The search is among 11 crystals of space group Imm2. The target is a density of 6.137 g/cm³, within 0.060 g/cm³. Calculations are made singly, with PET-OMat-S+D3(BJ) in UPET 0.3.1.

The candidates are listed below, with their known mean atomic mass.

\begin{tabular}{lr}
\hline
candidate & mean atomic mass (u) \\
\hline
Cd4HgTe5 & 128.82 \\
AlB3P2N2 & 18.67 \\
Si2Ge3Sn & 65.46 \\
Ga2B3PN4 & 25.89 \\
Zn5TeSeS3 & 62.97 \\
Ga4InAs5 & 76.83 \\
AlGaInSb3 & 96.13 \\
Cd4HgSe5 & 104.51 \\
Hf3Si3N8 & 52.27 \\
Zn5Te4Se & 91.63 \\
Ga3SbAsP & 72.80 \\
\hline
\end{tabular}

It has been found for crystals of space group Imm2 that, where the mean atomic mass is higher, the density is mostly higher as well. This guides the search.

The first candidate is AlB3P2N2. Its density comes out as 2.247 g/cm³. The result is too low. A higher mean atomic mass is therefore sought. Cd4HgSe5 is chosen (104.51 u), and it gives 6.012 g/cm³. The value is too low. The next candidate, Cd4HgTe5, has a higher mean atomic mass (128.82 u). For it, 6.142 g/cm³ is obtained. With this crystal, the search is complete after three runs.